Adjusting thickness of a film with (11-20) faces to reach a chosen mean nearest-neighbour distance in AlAgO2 (R-3m)

This search looks for the thickness of a film with (11-20) faces at which AlAgO2 (R-3m) reaches a mean nearest-neighbour distance of 1.8889 Å, within 0.0003 Å. I ran the calculations with PBE in GPAW 26.7.0. Only the settings 4.4, 5.8, 7.3 and 8.7 Å are open to me for calculations.

Starting point: 7.3 Å, result 1.9123 Å. With the value too high and only one run done, I chose 8.7 Å as a probe. It gave 1.9192 Å. The direction was wrong, so the next run was at 5.8 Å. It gave 1.8897 Å. I continued in the same direction to 4.4 Å, since the previous step had not gone far enough. It gave 1.8889 Å. The result lies within the tolerance of the target, so no further runs are needed.